This search looked for the share of Ge replaced by Si at which Ge3C2 (Imm2) had a lattice parameter c of 4.5820 Å, within 0.0090 Å. All runs used LDA in SIESTA. Runs were limited to 0, 16.7, 66.7, 83.3 and 100 %, and the answer was sought among these settings only.

At 0 %, the first calculation gave 4.7699 Å.

The opening run sat at one end of the range of settings, and its result was too high. That left settings on one side only, and the run at 16.7 % that followed gave 4.7060 Å.

The last two runs, joined by a straight line, pointed to about 49 %. The next run was therefore made at 66.7 %, the nearest available setting, and gave 4.6371 Å.

Going further in the same direction, we ran the calculation at 83.3 % and obtained 4.5775 Å.

This met the requirement, and no further runs were made.

From interpolation between the runs, the setting for exactly 4.5820 Å was estimated at about 82.0 %.